Screening of crystals that contain sodium for a target band gap

Using SIESTA 5.4.2 and WC, the band gap of 15 crystals that contain sodium is calculated one candidate at a time until a value of 3.48 eV within 0.20 eV is found. Before these calculations, the structures were relaxed with r2SCAN.

Each candidate is listed below with its known mean atomic mass.

| candidate | structure | mean atomic mass (u) |
|---|---|---|
| NaCoO2 | R-3m | 28.48 |
| NaLuRhSb | F-43m | 105.66 |
| Na3InF6 | Fm-3m | 29.78 |
| Na3SbTe4 | Cmmm | 87.64 |
| Na3GaF6 | Fm-3m | 25.27 |
| NaNbN2 | R-3m | 35.98 |
| Na3AlF6 | Fm-3m | 20.99 |
| NaLi2Lu3Rh3Sb3 | Imm2 | 102.98 |
| Na2TaNbO6 | Pmm2 | 41.58 |
| Na5LiC6 | Imm2 | 16.16 |
| Na2GeO3 | Cmc2_1 | 27.77 |
| NaAuC2N2 | R-3 | 45.33 |
| Na3ScF6 | Fm-3m | 22.79 |
| CsNaPdI2Br4 | I-4m2 | 92.86 |
| NaLaZr2O6 | Imm2 | 44.03 |

A trend is known from earlier results for crystals that contain sodium: a higher mean atomic mass mostly goes with a smaller band gap. It is applied here to guide the choice.

1. A value of 0.38 eV is calculated for the first candidate, NaLi2Lu3Rh3Sb3.
2. As the last value lies below the target, NaAuC2N2, with a lower mean atomic mass of 45.33 u, follows. It yields 1.40 eV.
3. A lower mean atomic mass is sought because the last value is too low. The candidate Na5LiC6 (16.16 u) is taken and gives 3.44 eV.

The result for Na5LiC6, 3.44 eV, meets the target.